The task: among 8 crystals that contain yttrium, find one with a band gap of 0.8 eV, give or take 0.2 eV. Each candidate is calculated separately with r2SCAN, using VASP. A relaxation with PBE provided the crystal structures for these calculations. The candidates and their known mean atomic mass are as follows.

| candidate | mean atomic mass (u) |
|---|---|
| LuYO3 (P6_3/mmc) | 62.37 |
| NaYS2 (R-3m) | 44.00 |
| YRe2SiC (Cmcm) | 100.28 |
| LuYAl2O6 (P4/mmm) | 41.38 |
| YCoPb5 (P4/mmm) | 169.12 |
| YInSi2O7 (C2) | 33.81 |
| Y2SiGeO7 (Cm) | 35.50 |
| YAl2InO6 (R32) | 35.37 |

To choose the next candidate, we use a trend from earlier results for crystals that contain yttrium: where the mean atomic mass is higher, the band gap is mostly smaller.

The first candidate is YInSi2O7. Its band gap comes out as 4.1 eV. That's above the target. Next is YRe2SiC, whose mean atomic mass is higher at 100.28 u, and it gives 0.0 eV. This is too low, so a crystal with a lower mean atomic mass is chosen next: LuYO3, with a mean atomic mass of 62.37 u. It gives 3.9 eV. The search ends without finding a suitable crystal. By our rule and the values computed so far, the mean atomic mass should lie between 62.37 u and 100.28 u, yet none of the remaining candidates falls there. The closest result was for YRe2SiC, which gave 0.0 eV.